Task: among 11 crystals that contain cadmium, find one with an effective hole mass of 0.221 mₑ (tolerance 0.020 mₑ). Method: PBEsol, in Quantum ESPRESSO 7.5, one candidate per run.

The table lists the minimum direct gap of each candidate as obtained in earlier calculations.

\begin{tabular}{lr}
\hline
candidate & minimum direct gap (eV) \\
\hline
MgCdTe2 (P-4m2) & 1.41 \\
Cd2SeS (R3m) & 0.57 \\
Zn2Cd3Se2S3 (Cm) & 0.92 \\
Cd4SeS3 (P-43m) & 0.81 \\
MgCd2Te3 (Imm2) & 1.18 \\
Al2CdTe4 (I-4) & 1.68 \\
MgAl4CdO8 (F-43m) & 3.55 \\
MgZnCdS3 (P3m1) & 1.67 \\
K2CdCl2F2 (I4/mmm) & 4.43 \\
ZnCdSe2 (P6\_3mc) & 0.60 \\
ZnCd5SeS5 (P2) & 0.97 \\
\hline
\end{tabular}

Trend for crystals that contain cadmium from earlier results: larger minimum direct gap, mostly larger effective hole mass. The candidates are chosen accordingly. Starting with ZnCd5SeS5, the effective hole mass comes out as 0.287 mₑ. Too high. Next candidate, smaller in minimum direct gap: Cd2SeS (0.57 eV), with 0.184 mₑ. A straight line through the last two results puts the target at a minimum direct gap of about 0.71 eV. Nearest among those left: Cd4SeS3 (0.81 eV), which gives 0.225 mₑ. The target is 0.221 mₑ, and this crystal meets it. Total: three runs.